## Searching among crystals of space group Pbcn that contain oxygen for a target Young's modulus

We search among 10 crystals of space group Pbcn that contain oxygen for a crystal with a Young's modulus of 218 GPa, within 8 GPa. We calculate the Young's modulus for one candidate at a time with PBEsol in the unnamed plane-wave code.

The table below gives the mean nearest-neighbour distance of every candidate from earlier calculations.

| candidate | mean nearest-neighbour distance (Å) |
|---|---|
| SiO2 | 1.769 |
| Sc2O3 | 2.058 |
| GeO2 | 1.876 |
| TiO2 | 1.867 |
| NbAlO4 | 1.887 |
| ZnTe2O5 | 1.923 |
| Ga2O3 | 1.942 |
| Al2O3 | 1.864 |
| Y2O3 | 2.223 |
| In2O3 | 2.143 |

The choice of candidates follows a trend seen in earlier results for crystals of space group Pbcn that contain oxygen. In these, a larger mean nearest-neighbour distance usually comes with a lower Young's modulus.

The search begins with Al2O3, which yields 380 GPa. Since the result is too high, the next candidate has a larger mean nearest-neighbour distance. Sc2O3 (2.058 Å) gives 231 GPa. To bring the value down, we move to In2O3, which has a larger mean nearest-neighbour distance (2.143 Å). Its result is 183 GPa. The results to date and the search rule narrow the mean nearest-neighbour distance of the wanted crystal to the range from 2.058 Å to 2.143 Å. No candidate that we have not yet tried falls within it, so the search stops after three runs. The closest value comes from Sc2O3, at 231 GPa.